The question is which strain along [0001] under uniaxial stress gives CrW3MoN5 (P3m1) a transverse strain of 0.14 %, within a tolerance of 0.03 %. Each step is a calculation with SevenNet-l3i5, carried out in SevenNet 0.13.0. Because runs can only be performed at -1, -0.5, +0.5 and +1 %, the question comes down to choosing among these settings.

A first calculation at +0.5 % yields −0.13 %. It is known that a crystal that is stretched in one direction usually shrinks across it. Since the value found so far is too low, the search shifts accordingly to −0.5 %, where the result is 0.14 %. This is within the tolerance of the target value, so no further runs are needed.